For CsBr2F (P4/mmm), the question is at which biaxial strain in the (001) plane the density reaches 3.923 g/cm³, within 0.010 g/cm³. Calculations with PBEsol in Quantum ESPRESSO 7.5 answer it one run at a time. It helps to keep in mind that the calculations cover just 0, +1, +2 and +3 %, and nothing beyond these settings.

At 0 %, the starting point, the result is 3.991 g/cm³.

It is known that stretching a crystal usually lowers its density. Because the result obtained so far is too high, the next run uses +1 %, and it yields 3.918 g/cm³.

This is close enough to the target of 3.923 g/cm³, so the search stops after two runs.

Interpolated between the runs, the point of exactly 3.923 g/cm³ lies near +0.93 %.